At which strain along [11-20] under uniaxial stress does the transverse strain of Ru (hcp) come to 0.189 %, within 0.030 %? Calculations with PBEsol in VASP 6.6.1 answer this. Results are available for -1.5, -0.75, +0.75 and +1.5 %, and nowhere in between.

The first run, at +0.75 %, gives −0.170 %. It is known that a crystal that is stretched in one direction usually shrinks across it. With the current value too low, the next setting is −0.75 %, and it gives 0.172 %. With the target of 0.189 % met within the tolerance, the search ends.